**Selection of a candidate from films with (11-20) faces on the basis of surface energy**

We sought, among 13 films with (11-20) faces, a crystal with a surface energy of 3.7 J/m², within 0.1 J/m². The surface energy was calculated for one candidate at a time with PBEsol in GPAW. For reference, the values of mean nearest-neighbour distance obtained in earlier calculations are summarised below for all candidates.

```
candidate       crystal structure    film  mean nearest-neighbour distance (Å)
CoCu(11-20)                  R-3m   7.4 Å                               2.3779
NaBiS2(11-20)                R-3m   4.0 Å                               2.5690
Si5Pb(11-20)                 P3m1   8.0 Å                               2.3841
Pb2TeS(11-20)                P3m1   4.3 Å                               2.7826
Al2SbAs(11-20)               P3m1  12.5 Å                               2.4986
V2C(11-20)              CdI2 type   5.7 Å                               1.9645
ZnHgS2(11-20)                P3m1   7.9 Å                               2.3313
TiTaSi2(11-20)              P-6m2   4.4 Å                               2.5537
Cs2BrCl(11-20)               R-3m   7.5 Å                               3.4301
GePb(11-20)                  P3m1   5.8 Å                               2.7734
AlInTeC(11-20)                R3m   7.7 Å                               2.1592
Cd2TeSe(11-20)                R3m   8.9 Å                               2.6351
HgSe(11-20)              wurtzite   8.7 Å                               2.6009
```

For films with (11-20) faces, earlier calculations indicate that the surface energy is mostly lower where the mean nearest-neighbour distance is larger. This relation informed the order in which candidates were examined. We began with HgSe(11-20), obtaining a surface energy of 0.2 J/m². Being below the target, this result points to a smaller mean nearest-neighbour distance. V2C(11-20), with 1.9645 Å, was therefore calculated next and gives 3.8 J/m². The search thus ends with this crystal, whose value agrees with the target of 3.7 J/m² within the tolerance.